The task is to find the share of Sn replaced by Si at which Ti4PdPt3Sn4 (P-43m) has a band gap of 1.95 eV, to within 0.03 eV. Calculations with PBE0, performed in VASP, provide the answer. The crystal structures had been relaxed with r2SCAN before these calculations. The setup permits calculations at 0, 25, 50, 75 and 100 %, and no other values can be chosen.

At 25 %, the calculation yields 1.80 eV. The value is below the target, and one run alone does not indicate the direction of change. A second run at 0 % gives 1.77 eV. This is further from the target than before. A run on the opposite side, at 50 %, yields 1.87 eV. According to a straight line through the last two points, the target lies at roughly 90 %. At 100 %, the nearest available setting, the value is 2.25 eV. Between 50 % and 100 % the value passes the target. The setting 75 % in this interval is tried next and yields 2.04 eV. The search ends without a setting that meets the tolerance. Between the neighbouring settings 50 % and 75 % the result passes the target of 1.95 eV, yet both results lie outside the tolerance. The best available is 50 %, which gives 1.87 eV, and a straight-line estimate puts the target at about 62 %.